Candidates with a given maximum zone-centre phonon frequency without LO shift from crystals of 5 elements

This section looks for a crystal among 10 crystals of 5 elements whose maximum zone-centre phonon frequency without LO shift is 271.9 cm⁻¹, within 20.0 cm⁻¹. Candidates are calculated one after another with PET-OMat-S in UPET.

Earlier calculations give the volume per atom for every candidate, as listed here.

| candidate | structure | volume per atom (Å³) |
|---|---|---|
| Zn2Be2Te2SeS | P3m1 | 22.536 |
| Mg2MnNi4RhC2 | I4/mmm | 11.502 |
| TaRuGePbO6 | F-43m | 12.734 |
| Cs2ScInBrCl5 | I4mm | 35.606 |
| Co2Pd2Te2SeS | P3m1 | 17.840 |
| MnAl5Co2AuPt | Pm | 13.445 |
| Cs2YInBrCl5 | I4mm | 38.684 |
| Mg2Ni4RhRuC2 | I4/mmm | 11.805 |
| Al5In3Sb4P2N2 | Cm | 23.307 |
| CdCuAgSiTe4 | I-4 | 30.458 |

For crystals of 5 elements, earlier results suggest that the maximum zone-centre phonon frequency without LO shift is mostly lower where the volume per atom is larger. Candidates are chosen with this in mind.

The search begins with Mg2MnNi4RhC2, which gives 777.3 cm⁻¹.

With the result too high, Cs2ScInBrCl5 follows, having a larger volume per atom of 35.606 Å³. It gives 266.9 cm⁻¹.

With this result, the search has found its crystal.